**The maximum zone-centre phonon frequency without LO shift of ZrTe2 (CdI2 type) as a function of biaxial strain in the (0001) plane**

For ZrTe2 (CdI2 type), we want the biaxial strain in the (0001) plane at which its maximum zone-centre phonon frequency without LO shift equals 215.7 cm⁻¹ within 0.7 cm⁻¹. Runs with LDA in SIESTA 5.4.2 settle this. Only the settings -2, -1, 0, +1 and +2 % were available for the calculations.

Starting with 0 %, we get 224.1 cm⁻¹. That is too high, and one run does not tell us which way to go, so a second run follows at −1 %. It gives 227.2 cm⁻¹. Drawing a straight line through the last two results, we expect the target at about +2.7 %. The nearest setting we can use is +2 %. It gives 215.8 cm⁻¹. The result is within the tolerance, so the search is complete after three runs in total.